At what biaxial strain in the (001) plane does the volume per atom of CdCu2SnO4 (C2/m) come to 14.560 Å³, within 0.020 Å³? To find out, we ran PBE calculations in GPAW 26.7.0 at several settings. Because runs can only be done at -1.5, -0.75, 0, +0.75 and +1.5 %, the question has to be settled at one of these settings.

A first run at 0 % comes out at 14.450 Å³. Our current value is too low. Physics points the way here: stretching a crystal usually gives it more volume. Following that, we moved to +1.5 % and obtained 14.655 Å³. From a straight line through the previous two points, the target should lie at roughly +0.80 %. Running at the nearest setting, +0.75 %, gives 14.552 Å³. This meets the tolerance, and the search is finished.